Matching a chosen effective hole mass within a set of crystals that contain nitrogen

We calculate the effective hole mass of 10 crystals that contain nitrogen with r2SCAN in VASP, one candidate at a time, until one comes within 0.02 mₑ of 0.52 mₑ. For reference, the candidates and their minimum direct gaps from earlier calculations are:

| candidate | structure | minimum direct gap (eV) |
|---|---|---|
| AlGa2N3 | C2/m | 1.48 |
| Y3ScGa2N6 | C2/m | 1.72 |
| Ga3AlN4 | Amm2 | 2.66 |
| TiZnN2 | P3m1 | 1.64 |
| Ga3In2N5 | R3m | 0.51 |
| Sc2Al2Ga2InN7 | Imm2 | 1.95 |
| Y6ScInN8 | P2/m | 0.91 |
| ScAl2InN4 | P4/mmm | 1.47 |
| Y3GeN3O2 | Fmm2 | 2.91 |
| Zr3Si3N8 | P31c | 2.60 |

Among crystals that contain nitrogen, a larger minimum direct gap has mostly gone with a larger effective hole mass in earlier results, and the search uses this to choose candidates.

1. Our first calculation is for TiZnN2, with a result of 0.43 mₑ.
2. Below target. Going to a larger minimum direct gap, we calculate Y3ScGa2N6 (1.72 eV) and get 0.49 mₑ.
3. We need to go up, so we try Sc2Al2Ga2InN7, whose minimum direct gap of 1.95 eV is larger. The calculation gives 0.52 mₑ.

That matches 0.52 mₑ within the tolerance, so this crystal is the one, found after three runs.